### Which biaxial strain in the (0001) plane gives PBr3 (P6_3) the required in-plane stress

The task is to find the biaxial strain in the (0001) plane at which the in-plane stress of PBr3 (P6_3) reaches 0.09 GPa, within 0.01 GPa. r2SCAN+D3(BJ) calculations in GPAW 26.7.0 provide the answer. The setup permits calculations at -1, -0.5, +0.5 and +1 % and at no other settings.

We start at -1 % and obtain -0.11 GPa. The current result is too low, and more stretching needs more tensile stress. The search therefore tries +0.5 % next and obtains 0.05 GPa.

A linear estimate from the last two results points to roughly +0.88 %, so the next run goes to +1 %, the closest available setting, and returns 0.10 GPa. That meets the target of 0.09 GPa within the tolerance, and the search stops.